One of 14 crystals of three elements with an elastic constant C11 of 169 GPa, within a tolerance of 5 GPa, is sought. The candidates are calculated in turn with r2SCAN+D3(BJ), using VASP. For each candidate, the mean nearest-neighbour distance has already been calculated. The values are given below.

\begin{tabular}{lr}
\hline
candidate & mean nearest-neighbour distance (Å) \\
\hline
Mg2AsCl (P3m1) & 2.5134 \\
ReTeS (P6\_3mc) & 2.4937 \\
In2TeSe (P3m1) & 2.7420 \\
WTeS (P6\_3mc) & 2.5216 \\
TiSeS (P-3m1) & 2.4815 \\
La2GeI2 (R-3m) & 3.1670 \\
In2SbAs (P-4m2) & 2.7008 \\
HfTiS4 (P3m1) & 2.4790 \\
MoTeS (P6\_3mc) & 2.5187 \\
TaMoS4 (P-6m2) & 2.4338 \\
BiSbTe3 (R3m) & 3.0598 \\
Ga2AsP (P-4m2) & 2.3835 \\
Al2SbAs (P-4m2) & 2.5246 \\
Ga2SbAs (P-4m2) & 2.5167 \\
\hline
\end{tabular}

In earlier results for crystals of three elements, the elastic constant C11 mostly falls as the mean nearest-neighbour distance rises, a larger mean nearest-neighbour distance going with a lower elastic constant C11. This trend guides the selection.

1. For the first candidate, TiSeS, the calculation gives 137 GPa.
2. This result is too low, so a crystal with a smaller mean nearest-neighbour distance is taken next: Ga2AsP, with a mean nearest-neighbour distance of 2.3835 Å. It gives 168 GPa.

The target is met by Ga2AsP, for which 168 GPa is obtained. In all, two runs were required.